Which of 12 crystals that contain niobium has a Young's modulus of 317.85 GPa, within 10.00 GPa? The Young's modulus is calculated with PET-MAD-S 1.6 in UPET, one candidate at a time.

The table below gives the mean nearest-neighbour distance of every candidate, taken from earlier calculations.

```
candidate	structure	mean nearest-neighbour distance (Å)
TaNbGa6	C2/m	2.6719
NbVC	I-4m2	2.0358
TiTaNb2N4	R3m	2.1519
Ti3Nb2V2N7	R3m	2.0986
HfNbC2	P-6m2	2.2681
Nb5MoN6	P-31m	2.2218
TaNb	CsCl type	2.8703
Nb6InPb	Pm-3	2.7168
Nb2V2CN3	P3m1	2.1248
Ta2Nb2As3P	P1	2.5755
Ta2NbRu4W	P4mm	2.7075
Nb2RuMo	P4/mmm	2.7577
```

For crystals that contain niobium, earlier results suggest that a larger mean nearest-neighbour distance usually comes with a lower Young's modulus, so the choice follows that trend.

The first candidate is Nb6InPb. Its Young's modulus comes out as 138.03 GPa. The last value is too low. Choosing a smaller mean nearest-neighbour distance leads to HfNbC2, with a mean nearest-neighbour distance of 2.2681 Å, which gives 322.37 GPa. Its result lies within the tolerance, so this is the crystal that was looked for.